### Thickness of a film with (010) faces needed for a chosen work function in InAgSn (Amm2)

We look for the thickness of a film with (010) faces at which InAgSn (Amm2) has a work function of 4.150 eV, within 0.006 eV. The runs use PBE in CP2K. Before the calculations, the structures were relaxed with PBEsol. The available settings are 3.5, 5.2, 6.9 and 8.7 Å. No other settings can be run.

The first run, at 3.5 Å, gives 4.031 eV. After a first run at the end of the range that came out too low, only one direction is left. 5.2 Å gives 4.061 eV.

That is closer, but not there yet. Going further, to 8.7 Å, gives 4.154 eV. The result meets the tolerance. We stop here.